**Screening crystals that contain titanium for a target formation energy**

One at a time, candidates from 12 crystals that contain titanium are calculated with PBE in VASP 6.6.1, until one shows a formation energy of −1.7271 eV/atom within 0.1000 eV/atom. Earlier calculations give the mean nearest-neighbour distance of each candidate, as listed below.

| candidate | structure | mean nearest-neighbour distance (Å) |
|---|---|---|
| TiMnCo2 | Heusler | 2.5282 |
| SrTiN2 | P4/nmm | 2.0902 |
| ZrTiMoN3 | P3m1 | 2.1743 |
| ZrHfTi2O8 | C2/m | 2.0044 |
| SrTi2SnO6 | P4/mmm | 2.1334 |
| Ti3Co3SiGe2 | P-6 | 2.4219 |
| TiCo2PdSi8 | P4/mmm | 2.3552 |
| HfTi3CN | Amm2 | 2.1284 |
| TiMo3CN | Imm2 | 2.0825 |
| TiCoNiAg | P4mm | 2.5506 |
| Y3Ti3Al2C2 | P4mm | 2.3618 |
| Ti2N | R-3m | 2.0786 |

For crystals that contain titanium, earlier results suggest that the formation energy is mostly higher where the mean nearest-neighbour distance is larger. The choice of candidates follows this trend.

1. Starting with ZrHfTi2O8, the formation energy comes out at −3.2262 eV/atom.
2. Since the value is too low, the search turns to a larger mean nearest-neighbour distance, choosing TiCo2PdSi8 (2.3552 Å). It gives −0.3589 eV/atom.
3. By a linear estimate from the last two results, the target lies near a mean nearest-neighbour distance of 2.1878 Å. The closest remaining candidate is ZrTiMoN3 (2.1743 Å), which gives −1.1734 eV/atom.
4. On a straight line through the two latest results, the target corresponds to a mean nearest-neighbour distance near 2.0513 Å. Next is Ti2N, the closest of those left at 2.0786 Å. It gives −1.2558 eV/atom.

The search ended without a match. Judging by the results so far and the rule that guided the search, the wanted crystal should have a mean nearest-neighbour distance between 2.0044 Å and 2.0786 Å, but none of the untried candidates falls in that range. The closest result was that of Ti2N, at −1.2558 eV/atom.